### Determination of the biaxial strain in the (001) plane that yields a target mean nearest-neighbour distance in AlInSbP (Pmm2)

For AlInSbP (Pmm2), the biaxial strain in the (001) plane is sought at which the mean nearest-neighbour distance comes to 2.5315 Å, with a tolerance of 0.0020 Å. The runs are PET-OMat-S calculations performed in UPET 0.3.1. The available runs are restricted to -2, -1, 0, +1 and +2 %, and no intermediate settings can be computed.

Starting at +1 %, the calculation returns 2.5589 Å.

The current value is too high. It is known that stretching a crystal usually moves its atoms apart. The search therefore moves to -1 %, which yields 2.5400 Å.

A linear estimate from the last two runs gives about -1.9 %. Since -2 % is the nearest available setting, it is used next, yielding 2.5305 Å.

With this result inside the tolerance, the search ends.